## Selection by Debye temperature among crystals of two elements

Calculations with r2SCAN in GPAW are used to identify, among 10 crystals of two elements, a crystal with a Debye temperature of 341 K, within 10 K. Candidates are taken one at a time. Values of volume per atom from earlier calculations are available for all candidates and are given below.

| candidate | structure | volume per atom (Å³) |
|---|---|---|
| CoGe2 | fluorite | 14.642 |
| LaTl3 | Cu3Au type | 28.569 |
| SiSn | P-6m2 | 27.085 |
| PbTe | rock salt | 34.687 |
| NbPt | Pmma | 16.254 |
| ScS | rock salt | 17.685 |
| HgS | wurtzite | 26.361 |
| BeSe | wurtzite | 17.288 |
| CuBr | zinc blende | 22.771 |
| GaAs | NiAs type | 19.152 |

Among crystals of two elements, earlier calculations indicate that those with a larger volume per atom generally have a lower Debye temperature, and the selection was made on this basis.

For the first candidate, PbTe, the Debye temperature comes out as 184 K.

To raise the result, a candidate with a smaller volume per atom is selected: SiSn (27.085 Å³), giving 334 K.

Its value lies within the tolerance, and it is thus the crystal sought.